The goal is the pressure that brings the mean nearest-neighbour distance of CdCu2SnO4 (P-3m1) to 1.905 Å, within 0.003 Å. We calculate with MACE-MPA-0 in MACE 0.3.16. For this question, the data set offers runs at 0, 5, 10, 15 and 20 GPa and nowhere else.

The first run, at 0 GPa, gives 1.925 Å. Because the value is too high and pressure usually brings the atoms closer together, the search chooses 5 GPa next. That run returns 1.907 Å. This lies within the tolerance, so the search stops.